With Tersoff in LAMMPS, 12 crystals of two elements are calculated one at a time until a longitudinal speed of sound within 0.100 km/s of 6.384 km/s is found. The volume per atom of each candidate is known from earlier calculations and is listed below.

| candidate | volume per atom (Å³) |
|---|---|
| SiGe9 (I-4m2) | 22.35 |
| ZnO (wurtzite) | 11.79 |
| Si11Ge (Cm) | 20.23 |
| Si3C (Imm2) | 14.51 |
| Si9Ge5 (R3m) | 20.91 |
| SiGe7 (P-43m) | 22.28 |
| Si11Ge (Pmm2) | 20.23 |
| Si3Ge5 (Amm2) | 23.00 |
| SiGe (wurtzite) | 21.27 |
| Si13Ge (Cm) | 20.21 |
| Si7Ge3 (R3m) | 20.77 |
| Si7Ge3 (Cm) | 20.76 |

Among crystals of two elements, earlier calculations indicate that a larger volume per atom usually goes with a lower longitudinal speed of sound, and the search is guided accordingly.

Candidate 1: Si11Ge (Cm). Result: 7.972 km/s.

This is too high, so a crystal with a larger volume per atom is taken next: SiGe9, with 22.35 Å³. It gives 5.529 km/s.

A straight line through the last two results puts the target at a volume per atom of about 21.61 Å³. Of the remaining candidates, SiGe (21.27 Å³) comes nearest, and it gives 6.425 km/s.

The crystal sought has thus been found, and the search is complete.